# Finding a crystal with the right electronic permittivity among crystals of space group R-3

Here we search 9 crystals of space group R-3 for one with an electronic permittivity of 3.09, with a tolerance of 0.10. Each step is a PBE calculation in VASP for a single candidate. From earlier calculations, we already know the minimum direct gap of each candidate. They are listed here.

| candidate | minimum direct gap (eV) |
|---|---|
| Sc2SnPbO6 | 3.3 |
| Na2MgC2O6 | 4.5 |
| ScAlO3 | 4.5 |
| CaSnF6 | 5.4 |
| TaSn2BiO6 | 2.0 |
| CdSnF6 | 3.9 |
| NaSbO3 | 2.8 |
| Al2O3 | 5.7 |
| MgCdC2O6 | 4.3 |

For crystals of space group R-3, earlier results suggest that a larger minimum direct gap usually goes with a lower electronic permittivity. This helps us decide which candidate to try.

Starting with CaSnF6, we get an electronic permittivity of 1.93.

We are below the target, so we go to Na2MgC2O6, whose minimum direct gap of 4.5 eV is smaller. This gives 2.47.

If the minimum direct gap and the result were linked by a straight line, the target would sit at about 3.5 eV. We choose Sc2SnPbO6, whose minimum direct gap of 3.3 eV is closest, and get 4.91.

A linear estimate from the last two results suggests a minimum direct gap of about 4.2 eV. Among the crystals still left, MgCdC2O6 is nearest, at 4.3 eV. Its result is 3.07.

This lies within the tolerance, so the search ends with this crystal.